The aim is a mean nearest-neighbour distance of 2.502 Å for Al2TeSe (single layer), within 0.002 Å. The share of Se replaced by S required is searched for with WC in GPAW 26.7.0. Calculations are available for 0, 33.3, 66.7 and 100 % only.

A first run at 100 % gives 2.491 Å. Since the value at the extreme setting was already too low, the search is limited to the settings on one side. 33.3 % is tried next and gives 2.507 Å.

A straight line through the last two runs reaches the target at about 54 %. The nearest available setting, 66.7 %, gives 2.499 Å. No available setting gives a value within the tolerance. The target of 2.502 Å lies between the results for 33.3 % and 66.7 %, which are neighbours. Of these, 66.7 % is closer, at 2.499 Å, and a linear estimate places the target at about 54 %.